We look for the pressure that brings the Poisson's ratio of KH (rock salt) to 0.321 (tolerance 0.006), using PBEsol in Quantum ESPRESSO 7.5. Runs are possible only at 0, 1.5, 3 and 6 GPa.

At 0 GPa, the first result is 0.201. The first run uses the setting at one end of the range and gives a value that is too low. Only settings on one side remain, so 3 GPa comes next. It gives 0.274. A linear estimate places the target at about 4.9 GPa. Since 6 GPa is the nearest available setting, the next run uses it and gives 0.318. That is within the tolerance. The search ends after three runs.